# Finding the right biaxial strain in the (0001) plane for the volume per atom of Ni2Pt (P-3m1)

The question was at which biaxial strain in the (0001) plane the volume per atom of Ni2Pt (P-3m1) reaches 12.73 Å³, to within 0.02 Å³. I've tried to answer it with SevenNet-0 calculations in SevenNet 0.13.0. The set-up only allows runs at -3, -2, -1 and 0 %, so I can't check any intermediate values.

A first calculation at -1 % came out at 12.62 Å³. Because stretching a crystal usually gives it more volume, a value that is too low tells you which side of the range to search. I therefore went to 0 % and got 12.74 Å³. That falls within the tolerance, so no further runs were needed.